# The density of Ga3In2As5 (R3m) versus the biaxial strain in the (0001) plane, and where it meets the target

Using PET-OMat-S in UPET 0.3.1, I searched for the biaxial strain in the (0001) plane at which Ga3In2As5 (R3m) has a density of 5.33 g/cm³, within 0.02 g/cm³. Settings other than -2, -1, 0, +1 and +2 % could not be run, so only those values are covered.

I began at +2 % and got 5.01 g/cm³. So far the result is too low, and stretching a crystal usually lowers its density. That points to 0 %, and running it gave 5.16 g/cm³. Drawing a straight line through the last two points puts the target near −2.3 %. At −2 %, the closest setting available, the result is 5.32 g/cm³. That matches 5.33 g/cm³ within tolerance, so the search is done.